For YAl5N6 (P-3m1), we search for the pressure at which the mean nearest-neighbour distance equals 2.043 Å within 0.002 Å. All runs use PET-MAD-S 1.6 in UPET 0.3.1. The set of possible settings consists of 0, 4, 8 and 12 GPa and nothing in between.

We start at 0 GPa and obtain 2.081 Å.

We know that pressure usually brings the atoms closer together. With the current value too high, this points to 4 GPa, which yields 2.068 Å.

A linear estimate puts the target at about 11.7 GPa. The closest available setting is 12 GPa, which yields 2.044 Å.

That is close enough to the target 2.043 Å, and the search ends. It takes three runs in total.

All runs from the steps above appear below, in the order of calculation.

```
pressure (GPa)	mean nearest-neighbour distance (Å)
0	2.081
4	2.068
12	2.044
```